We look for the biaxial strain in the (110) plane at which AlN (zinc blende) has a volume per atom of 10.482 Å³, within 0.010 Å³, and run MEAM calculations in LAMMPS to find it. The workflow accepts only -1.6, -0.8, 0, +0.8 and +1.6 % as settings, so the answer has to come from this list.

Our first run uses 0 % and returns 10.397 Å³. So far the result is too low. We know that stretching a crystal usually gives it more volume, so the next run uses +0.8 % and gives 10.479 Å³. This lies within the tolerance, so the search stops here after two runs.